# The ionisation energy of films that contain aluminium: looking for a match

We search 13 films that contain aluminium for an ionisation energy of 7.0 eV, allowing 0.1 eV either way. One candidate at a time, the ionisation energy is calculated with revPBE+D3(BJ) in CP2K 2026.2. The crystal structures had been relaxed beforehand with PBEsol.

Here are the values of band gap for the candidates, known from earlier calculations.

| candidate | crystal structure | film | band gap (eV) |
|---|---|---|---|
| AlGaSbP(11-20) | R3m | 8.2 Å | 1.0 |
| Al2Ga2InAs5(100) | I-4m2 | 8.1 Å | 1.0 |
| AlP(110) | zinc blende | 15.5 Å | 1.3 |
| GaAlAs2(11-20) | R3m | 8.0 Å | 1.1 |
| AlIn2BN4(100) | I-4 | 11.4 Å | 0.4 |
| AlCuTe2(11-20) | P3m1 | 6.4 Å | 0.2 |
| AlIn2Cu3O6(100) | C2/m | 14.1 Å | 0.2 |
| Al5SbAs4(11-20) | R3m | 8.2 Å | 1.0 |
| La2AlGaO6(100) | I4/m | 8.1 Å | 3.3 |
| AlGa2In2P5(11-20) | R3m | 7.9 Å | 1.4 |
| AlIn4Sb2P3(010) | Cm | 8.5 Å | 1.2 |
| Al2O3(0001) | R-3c | 6.5 Å | 5.2 |
| AlGaBP3(010) | Imm2 | 3.6 Å | 1.3 |

We can use what earlier results tell us about films that contain aluminium. In these, the ones with a larger band gap mostly also have a higher ionisation energy, and this steers the search.

Our first calculation is for AlCuTe2(11-20), with a result of 5.0 eV. That is too low, so next we take a crystal with a larger band gap: Al2O3(0001), whose band gap is 5.2 eV. It gives 7.1 eV. With that, this crystal meets the target of 7.0 eV, and no further candidates need checking.